The task: among 15 crystals of four elements, find a crystal with an effective electron mass of 0.556 mₑ, within 0.030 mₑ. GPAW 26.7.0 with LDA calculates one candidate after another.

We know the minimum direct gap of each candidate from earlier calculations, and the table shows these values.

<table>
<tr><th>candidate</th><th>minimum direct gap (eV)</th></tr>
<tr><td>BaCdFeH6 (F-43m)</td><td>1.47</td></tr>
<tr><td>SiGeSn2N4 (Pmc2_1)</td><td>1.24</td></tr>
<tr><td>Al3GaSbAs3 (Cm)</td><td>1.05</td></tr>
<tr><td>YSc3InN5 (Cm)</td><td>1.24</td></tr>
<tr><td>YAuS2O8 (Amm2)</td><td>2.46</td></tr>
<tr><td>Sr2MgWO6 (I4/m)</td><td>3.04</td></tr>
<tr><td>Li2ZnSnS4 (I-42m)</td><td>1.71</td></tr>
<tr><td>RbNaPb2Cl6 (P4/mmm)</td><td>1.46</td></tr>
<tr><td>Al2Cu2Se3S (C2)</td><td>1.18</td></tr>
<tr><td>SiGeSnO6 (P2)</td><td>2.97</td></tr>
<tr><td>AlGaCu2O4 (P-3m1)</td><td>2.22</td></tr>
<tr><td>Mg4ZnHgO6 (P-3m1)</td><td>1.29</td></tr>
<tr><td>KLaTi2O6 (P4/mmm)</td><td>2.03</td></tr>
<tr><td>Cs2SnPbI6 (Pmc2_1)</td><td>2.07</td></tr>
<tr><td>AlIn2AsP2 (I-4m2)</td><td>0.91</td></tr>
</table>

Among crystals of four elements, a larger minimum direct gap mostly goes with a larger effective electron mass, as earlier results show. The search uses this to choose its candidates.

The search starts with YSc3InN5, whose effective electron mass comes out as 0.378 mₑ. Too low, so we pick a crystal with a larger minimum direct gap, namely Li2ZnSnS4 at 1.71 eV. It yields 0.244 mₑ. With Li2ZnSnS4, the result departs from the target despite the rule of thumb, so the minimum direct gap alone does not settle it. A larger minimum direct gap should raise the value, so we try AlGaCu2O4 (2.22 eV) and find 0.556 mₑ. With this result, the search has found the crystal it needs.